**Which of the films that contain rubidium has the wanted minimum direct gap?**

Exercise: which of 14 films that contain rubidium has a minimum direct gap of 4.004 eV, within 0.100 eV? The minimum direct gap is calculated with PBEsol in GPAW 26.7.0, one candidate at a time.

We already know the mean nearest-neighbour distance of every candidate from earlier calculations. The values are as follows.

| candidate | crystal structure | film | mean nearest-neighbour distance (Å) |
|---|---|---|---|
| RbLaS2(11-20) | R-3m | 8.5 Å | 2.87 |
| Rb2Na3I5(110) | – | 11 Å, Rb at the surface | 3.20 |
| RbLiSe(100) | P4/nmm | 16.0 Å | 2.83 |
| CsRb3CuIrC4(11-20) | P3m1 | 5.5 Å | 2.09 |
| RbLiS(100) | P4/nmm | 6.5 Å | 2.69 |
| Rb2SnBr6(111) | Fm-3m | 12.3 Å | 2.84 |
| RbIn3Au2Te6(101) | – | 8 Å, Au at the surface | 2.77 |
| Rb2LiRhCl6(10-10) | P-3m1 | 11.9 Å | 2.55 |
| RbAuS(100) | – | 10 Å, Au at the surface | 2.65 |
| RbHgSe(001) | – | 7 Å, Rb at the surface | 2.94 |
| Rb2PdCl6(111) | Fm-3m | 5.7 Å | 2.55 |
| RbKCl2(110) | – | 9 Å, Rb at the surface | 3.09 |
| Rb2KI3(001) | – | 10 Å, Rb at the surface | 3.50 |
| RbMo3Te3(0001) | P6_3/m | 9.1 Å | 2.79 |

What do earlier results tell us? For films that contain rubidium, the minimum direct gap is mostly larger when the mean nearest-neighbour distance is larger. We pick candidates with this in mind.

1. For RbIn3Au2Te6(101), the first candidate, we get 1.334 eV.
2. We are too low. A crystal with a larger mean nearest-neighbour distance should help. Rb2KI3(001) has 3.50 Å and gives 3.985 eV.

This matches the target of 4.004 eV, so this crystal is the answer.